At what biaxial strain in the (0001) plane does the density of TaMoSe2S2 (P-6m2) reach 7.549 g/cm³, within 0.040 g/cm³? Calculations with PBE+D3(BJ) in GPAW were used to find out. Bear in mind that we can only look at -3, -1.5, 0, +1.5 and +3 %, since those are the settings for which runs can be done here.

The search begins at 0 %, which gives 7.182 g/cm³.

The value so far is too low. Since stretching a crystal usually lowers its density, the next setting to try is -1.5 %, which gives 7.371 g/cm³.

A straight line through the last two runs reaches the target at about -2.9 %. The nearest available setting is -3 %, which gives 7.561 g/cm³.

This is within the tolerance of the target, so the search stops here after three runs.